How to search crystals that contain nitrogen for a target shear modulus

Our goal is a crystal with a shear modulus of 30.2 GPa, within 6.0 GPa, chosen from 15 crystals that contain nitrogen. The calculations use PBE in the unnamed code, and we run them for one candidate at a time.

The table below lists the volume per atom of each candidate, known from earlier calculations.

```
candidate         volume per atom (Å³)
Ta2NbCN2 (Pm)                    11.79
Ti2N2O (I4/mmm)                  14.29
In3AsN2 (I-4m2)                  19.88
TaWMoN3 (R3)                     10.48
Sc3GaIn2N6 (R3)                  14.47
ZrSiN2O (P2_1)                   16.08
Si2PbN4 (I-42d)                  12.06
GaN (P6_3/mmc)                   11.69
Mg4Si3SnN8 (R3m)                 11.85
V3InN4 (Pm-3m)                   10.09
Sc3Ga2InN6 (R3)                  13.78
ZrTaN2 (P-3m1)                   11.70
ZrTaN2 (P-6m2)                   11.35
CaMg2AsN (C2/m)                  21.68
Y2Sc3N5 (I4/mmm)                 12.90
```

Earlier results for crystals that contain nitrogen show that those with a larger volume per atom mostly have a lower shear modulus. We can use this to guide our choice among the candidates.

1. To begin, we calculate V3InN4 and obtain a shear modulus of 113.4 GPa.
2. The result is above the target. Moving to a larger volume per atom leads to Ti2N2O, whose volume per atom is 14.29 Å³. The calculation gives 44.4 GPa.
3. If we draw a straight line through the last two results, it reaches the target at a volume per atom of roughly 15.15 Å³. The closest remaining candidate is Sc3GaIn2N6 (14.47 Å³), which gives 52.2 GPa.
4. Against our expectation, Sc3GaIn2N6 lands further from the target. This reminds us that the volume per atom is not the whole story. We carry on with the search. To bring the value down, a crystal with a larger volume per atom is needed. ZrSiN2O, with a volume per atom of 16.08 Å³, gives 39.0 GPa.
5. Since the value exceeds the target, the next candidate should have a larger volume per atom. The calculation for In3AsN2, whose volume per atom is 19.88 Å³, gives 27.7 GPa.

That is within the tolerance, which means we have found the crystal we wanted.